# Finding the biaxial strain in the (0001) plane that gives GaIn3Te2Se2 (P3m1) the wanted band gap

The goal is a band gap of 0.28 eV for GaIn3Te2Se2 (P3m1), within 0.01 eV. We change the biaxial strain in the (0001) plane and calculate the band gap with r2SCAN+rVV10, using VASP 6.6.1. We did not relax the structures with the same method. The relaxation was done before, with PBE+D3(BJ). Pick the setting from this list: 0, +0.5, +1 and +1.5 %. Other values cannot be run.

The search starts at +0.5 %, with a result of 0.48 eV. The result is above the target. To find the direction, we run at 0 %. This gives 0.57 eV. A straight line through the last two runs reaches the target at about +1.61 %. The nearest available setting is +1.5 %. It gives 0.28 eV. We are close enough to 0.28 eV now, so we stop. In total we made three runs.